Screening crystals that contain yttrium by band gap

The task: find one of 11 crystals that contain yttrium whose band gap is 1.4 eV, within 0.2 eV. We calculate candidates one by one with PBE in VASP 6.6.1. Here is the volume per atom of each candidate, as known from earlier calculations.

```
candidate   structure  volume per atom (Å³)
YScAl2O6          R32                 10.05
La2YAl3O9       P-3m1                 10.80
YFeAsS         P4/nmm                 19.77
Y3Si6N11         P4bm                 12.12
Y2AlAg5          R-3m                 20.39
BaCaYPO6        F-43m                 12.56
LuYO3           P-3m1                 13.21
LuYAl2O6         Imm2                 10.25
Y3Sc2GaN6        P4mm                 13.09
Y2InPdGe4      P4/mmm                 20.30
Y4Sc2InBN8         Pm                 14.17
```

Among crystals that contain yttrium, a larger volume per atom mostly goes with a smaller band gap, as earlier results show. This guides our next pick.

Candidate one is YFeAsS. The calculation gives 0.0 eV. The result lies below the target. The next candidate needs a smaller volume per atom. We take Y4Sc2InBN8 (14.17 Å³) and get 0.8 eV. The value falls short. We choose BaCaYPO6, whose volume per atom of 12.56 Å³ is smaller. The calculation yields 4.3 eV. We draw a straight line through the last two points. It predicts the target near a volume per atom of 13.89 Å³. The closest remaining candidate is LuYO3 (13.21 Å³). Its result is 4.2 eV. The search ends here without a match. The results so far and the search rule place the wanted volume per atom between 13.21 Å³ and 14.17 Å³. No untried candidate falls in that range. The closest result is that of Y4Sc2InBN8, with 0.8 eV.